# A search for mean nearest-neighbour distance among crystals that contain nitrogen

The aim is to find, among 13 crystals that contain nitrogen, one with a mean nearest-neighbour distance of 2.042 Å, give or take 0.007 Å. Candidates are calculated one by one with PBEsol in VASP 6.6.1. Here is the mean atomic mass of every candidate, which is known beforehand.

| candidate | mean atomic mass (u) |
|---|---|
| Hf2N (Pnnm) | 123.7 |
| AlGaB2N4 (Amm2) | 21.8 |
| ZrHfTiN3 (Imm2) | 59.9 |
| Zr2HfSiN4 (Pmm2) | 55.6 |
| InFePN (Pmm2) | 53.9 |
| Sc2AlGa3In2N8 (C2/m) | 41.7 |
| Li4YNbN4 (P2/m) | 26.6 |
| Hf2TiN3 (C2/m) | 74.5 |
| NbRuN2 (Pmm2) | 55.5 |
| YSc3Al2N6 (C2/m) | 30.1 |
| Ta5CrC3N3 (Imm2) | 86.2 |
| Sr2VGaN4 (P4mm) | 44.0 |
| Mn6ZnAgCN (P4mm) | 52.9 |

Earlier results for crystals that contain nitrogen show that those with a higher mean atomic mass mostly have a larger mean nearest-neighbour distance, which helps guide the choice.

Candidate one is Sc2AlGa3In2N8, and it gives 2.137 Å.

Too high, so the next pick has a lower mean atomic mass. That is AlGaB2N4, at 21.8 u, and it comes out at 1.692 Å.

Too low, so the next pick has a higher mean atomic mass. That is YSc3Al2N6, at 30.1 u, and it comes out at 2.104 Å.

Using a linear estimate, a mean atomic mass of about 28.9 u should hit the target. The best match left is Li4YNbN4, with 26.6 u, and its result is 2.040 Å.

That matches 2.042 Å closely enough, so this crystal is the one.